Which of the 11 crystals of space group Cm has a band gap of 0.439 eV? A result within 0.100 eV is accepted, and the band gap is obtained for each candidate separately from PBE calculations in SIESTA 5.4.2. The calculations were performed on structures previously relaxed with PBEsol. The following table gives the known mean atomic mass of every candidate.

| candidate | mean atomic mass (u) |
|---|---|
| Sc2FeSbO6 | 36.35 |
| Cs4V2S5 | 72.17 |
| Ca2Sn2Te3Se3 | 93.73 |
| Cd3Hg3Te5Se | 138.00 |
| Si5GeSnC5 | 32.65 |
| Al2SiGeO7 | 24.24 |
| Mg4CdO5 | 28.96 |
| Y3AlSi6N8O6 | 27.93 |
| AlGa4SbAs4 | 72.73 |
| Y2ZrHfO7 | 50.87 |
| Hf2Si3GeN8 | 44.71 |

Among crystals of space group Cm, a higher mean atomic mass has mostly been found to go with a smaller band gap. The choice of candidates is guided accordingly.

For Ca2Sn2Te3Se3, taken first, the band gap comes out as 0.000 eV.

A value below the target calls for a crystal with a lower mean atomic mass. The choice falls on AlGa4SbAs4 (72.73 u), which yields 0.503 eV.

The search is concluded here, as this crystal gives the required value.